**Determination of the pressure that gives TaNbC2 (P-6m2) the required minimum optical phonon frequency**

Calculations with r2SCAN in VASP 6.6.1 are carried out at several settings of pressure in order to determine where the minimum optical phonon frequency of TaNbC2 (P-6m2) reaches 174.36 cm⁻¹, within 1.00 cm⁻¹. Calculations are available only at the following settings: 0, 5, 10 and 20 GPa.

The search begins at 0 GPa, where the result is 153.19 cm⁻¹. At the extreme setting used first, the computed value is too low. The remaining settings lie on a single side, and 5 GPa is taken next. It gives 159.13 cm⁻¹. On a linear estimate from the last two runs, the target lies near 17.8 GPa. The closest setting available is 20 GPa, and the result there is 174.89 cm⁻¹. This value agrees with the target of 174.36 cm⁻¹ within the tolerance, so no further run is required.